Exercise: choosing among crystals of space group P4mm that contain oxygen by band gap

Exercise: which of 9 crystals of space group P4mm that contain oxygen has a band gap of 1.908 eV, within 0.080 eV? The band gap is calculated with PBE+rVV10L in VASP, one candidate at a time.

From earlier calculations, the candidates have the following values of volume per atom.

| candidate | volume per atom (Å³) |
|---|---|
| CoSbO3 | 11.2 |
| ZrCdBr2O2 | 19.6 |
| HfPbO3 | 14.3 |
| CoAsO3 | 10.6 |
| ZrPbBr2O2 | 20.9 |
| Sr2ZrTiO6 | 13.4 |
| SrTiO3 | 12.2 |
| Sr2HfTiO6 | 13.2 |
| SrZrBr2O2 | 20.9 |

Use the trend found earlier for crystals of space group P4mm that contain oxygen: a larger volume per atom mostly means a larger band gap.

The first candidate is Sr2HfTiO6, with a band gap of 1.774 eV. Too low, so the next pick has a larger volume per atom: HfPbO3, 14.3 Å³, giving 2.247 eV. Linear estimate from the last two results: a volume per atom of about 13.5 Å³. The closest remaining candidate is Sr2ZrTiO6, at 13.4 Å³. It gives 1.875 eV. Its value matches 1.908 eV within the tolerance, so this is the crystal looked for.